# Finding the biaxial strain in the (100) plane that gives Ta2O5 (Pmmn) its target effective hole mass

This memo tracks a search: for Ta2O5 (Pmmn), what biaxial strain in the (100) plane brings the effective hole mass to 2.10 mₑ within 0.01 mₑ? Each run uses rev-vdW-DF2 in CP2K. We did not relax the structures in this step. That had already been done with PBE. For this study, runs are limited to -2.25, -1.5, -0.75 and 0 %, with nothing in between.

First up is -1.5 %, giving 2.06 mₑ.

Too low so far. One run is not enough to know which way to go, so a second one at -2.25 % follows, giving 2.00 mₑ.

From the last two runs, a linear estimate lands at about -1.00 %. The closest setting we can use is -0.75 %. Result: 2.11 mₑ.

The search ends here, since this is within the tolerance. Total: three runs.